Finding the biaxial strain in the (100) plane that gives NbAlO4 (P2_12_12) a chosen volume per atom

The volume per atom of NbAlO4 (P2_12_12) is to be brought to 10.348 Å³, within 0.009 Å³, by choosing the biaxial strain in the (100) plane. vdW-DF-cx calculations in SIESTA are used. Calculations are available only at -1, -0.5, 0, +0.5 and +1 %.

The first run is made at 0 %. The result is 10.248 Å³.

So far the value was too low. The search moved to +0.5 % because stretching a crystal usually gives it more volume. This run gave 10.296 Å³.

The last two runs define a straight line. It meets the target at about +1.04 %. The next run is at +1 %, the nearest setting. The result is 10.343 Å³.

This is within the tolerance, and the search ended.

The following table summarizes the runs. Their order is the order in which they were made.

```
strain (%)	volume per atom (Å³)
0	10.248
0.5	10.296
1	10.343
```